The aim of this experiment is to find the share of Se replaced by Te at which Cd4Se3S (P-43m) has a maximum zone-centre vibration frequency of 344.1 cm⁻¹, with a tolerance of 0.7 cm⁻¹. The runs use Stillinger-Weber in LAMMPS 22 Jul 2025. The possible settings for a run are limited to 0, 33.3, 66.7 and 100 %, so the answer has to be found among these values.

A first calculation at 100 % returns 330.5 cm⁻¹. At the outer end of the range, the first run fell short of the target. This leaves one direction open, and the protocol continues with 33.3 %. The value obtained there is 341.0 cm⁻¹. A straight line through the last two runs reaches the target at about 14 %. The nearest available setting is 0 %, which gives 344.4 cm⁻¹. This value satisfies the tolerance, so the protocol stops at this point.